Searching among films with (111) faces that contain chlorine for a crystal with a chosen electron affinity

The aim is to find which of 8 films with (111) faces that contain chlorine has an electron affinity of 5.377 eV, within 0.080 eV, calculating one candidate at a time with r2SCAN in GPAW.

Earlier calculations already provide band gap for all candidates, summarised in this table.

```
candidate      crystal structure                    film  band gap (eV)
Rb2PdCl6(111)              Fm-3m                  11.4 Å          1.629
Rb2SnCl6(111)              Fm-3m                   5.8 Å          3.463
Ca3Cl2F4(111)                  –  9 Å, Cl at the surface          6.104
Rb2TeCl6(111)              Fm-3m                  12.2 Å          2.856
Cs2TeCl6(111)              Fm-3m                  18.1 Å          2.940
Cs2SnCl6(111)              Fm-3m                   6.2 Å          3.525
BaCl2(111)              fluorite                   4.2 Å          5.863
CaCl2(111)              fluorite                   7.6 Å          5.850
```

For films with (111) faces that contain chlorine, earlier results indicate that electron affinity mostly falls where band gap is larger. The search uses this to pick candidates.

The first candidate is Ca3Cl2F4(111), with an electron affinity of 2.860 eV.

The value lies below the target. A candidate with a smaller band gap is needed. Rb2TeCl6(111), at 2.856 eV, gives 3.443 eV.

Since the result is too low, Rb2PdCl6(111) is chosen next for its smaller band gap of 1.629 eV, and it gives 5.407 eV.

Here the result is within the tolerance around the target 5.377 eV, so this is the crystal sought.